To identify, among 12 crystals that contain lanthanum, a crystal with a minimum direct gap of 5.500 eV to within 0.200 eV, r2SCAN0 calculations in VASP are carried out for one candidate after another. The calculations start from structures that had been relaxed with PBE. Each candidate's mean atomic mass is known from the outset and appears in the table that follows.

```
candidate,mean atomic mass (u)
Cs2LiLaCl6 (P4/mmm),62.4
LaYSc2O6 (P-6m2),41.4
LaLuO3 (I4/mcm),72.4
La2AlGaO6 (R-3),47.1
LaYO3 (Pnma),55.2
La4ZnHgSe8 (I-4),103.8
Ba2LaNbO6 (Fm-3m),60.2
La2ScInO6 (R3),53.4
La2TiPbO6 (R-3),62.9
CaLa2TiO6 (R-3),46.2
LaZnSbO (P4/nmm),85.5
BaLa2TiO6 (R32),55.9
```

The choice is guided by earlier results for crystals that contain lanthanum, in which the minimum direct gap is mostly smaller where the mean atomic mass is higher.

The calculation for La2TiPbO6, the first candidate, yields 4.293 eV. To raise the result, a candidate with a lower mean atomic mass is needed, and La2ScInO6 (53.4 u) is calculated next, giving 6.854 eV. Joining the last two results by a straight line suggests a mean atomic mass near 58.4 u. Among those left, Ba2LaNbO6 (60.2 u) is the nearest and gives 5.542 eV. This is the crystal that was looked for, and no further candidates need be examined.